This part looks for the pressure that gives LaCu2 (P6/mmm) a lattice parameter a of 4.322 Å, within 0.002 Å. All runs use PBE in VASP 6.6.1. The workflow supports runs at 0, 1, 2 and 3 GPa and at no other settings.

The starting point is 1 GPa, with a result of 4.334 Å. With the value too high at this point, the physics helps: pressure usually shortens the lattice parameters. Following that, the next setting is 3 GPa, which gave 4.311 Å.

Following a straight line through the last two runs, the target falls at about 2.0 GPa. So the next run is at 2 GPa, the nearest available setting, giving 4.322 Å. That falls within the tolerance, which finishes the search after three runs.